Which of these 11 crystals of three elements reaches a minimum direct gap of 1.606 eV, to within 0.030 eV? To find out, we run r2SCAN+D3(BJ) calculations in the unnamed code, one crystal after another.

Earlier calculations give the mean nearest-neighbour distance of all candidates, collected in the following table.

| candidate | structure | mean nearest-neighbour distance (Å) |
|---|---|---|
| Mo2Se3S | P3m1 | 2.48 |
| H3C3S | P2_1/c | 1.24 |
| ZnSn2O3 | P2_1/m | 2.06 |
| Ga4Te3Se | Pm | 2.52 |
| H3C4O | P2_1/c | 1.15 |
| In2GeTe | I-42d | 2.69 |
| Mo2Te3Se | P3m1 | 2.66 |
| Al2Cd2Se5 | P-3m1 | 2.49 |
| AsTeS2 | P1 | 2.31 |
| CeSO | half-Heusler | 2.62 |
| TiPBr | P3m1 | 2.49 |

Among crystals of three elements, a larger mean nearest-neighbour distance has mostly gone with a smaller minimum direct gap in earlier results, and the search uses this to choose candidates.

We start with ZnSn2O3, which gives 1.157 eV. We need to go up, so we try H3C3S, whose mean nearest-neighbour distance of 1.24 Å is smaller. The calculation gives 1.596 eV. This crystal meets the target within the tolerance. The search took two runs in total.